**Adjusting biaxial strain in the (0001) plane to reach a chosen volume per atom in AlN (wurtzite)**

The aim of this search is to find the biaxial strain in the (0001) plane at which the volume per atom of AlN (wurtzite) reaches 10.569 Å³, within 0.020 Å³. Each setting is checked by a calculation with PBE+D4 in VASP. The available settings are 0, +1.2, +2.4 and +3.6 %, and runs at any other setting are not possible.

The search begins at 0 %, where the calculation gives 10.382 Å³. It is known that stretching a crystal usually gives it more volume. With the value so far too low, the workflow continues on the side this indicates and calculates +1.2 %, which yields 10.556 Å³. With this, the target of 10.569 Å³ is met within the tolerance, and no further runs are needed.